The biaxial strain in its plane at which ZrTe2 (single layer) reaches a given film height

At which biaxial strain in its plane does the film height of ZrTe2 (single layer) reach 3.63 Å, within 0.01 Å? Calculations with PET-OMAD-S in UPET answer this. Calculations are available only at the following settings: -1.5, -0.75, 0, +0.75 and +1.5 %.

The first run, at 0 %, gives 3.65 Å.

Since the value is too high and a single run gives no direction, a further run follows at +0.75 %. It gives 3.62 Å. This is close enough to the target, and no further run is needed.